**Search over strain along [001] under uniaxial stress for a target mean nearest-neighbour distance in TaNbO5 (Pmm2)**

Sought here is the strain along [001] under uniaxial stress that gives TaNbO5 (Pmm2) a mean nearest-neighbour distance of 1.906 Å within 0.001 Å. The values come from PBE in VASP. At settings other than -3, -2, -1 and 0 %, no runs can be done.

At 0 %, the first run gives 1.888 Å.

Starting from an extreme setting gave a value that was too low. That leaves settings on one side only, and −1 % comes next, with a result of 1.896 Å.

Following a straight line through the last two runs leads to about −2.2 %. At −2 %, nearest to that, the result is 1.906 Å.

This falls within the tolerance, so the search for 1.906 Å ends with three runs.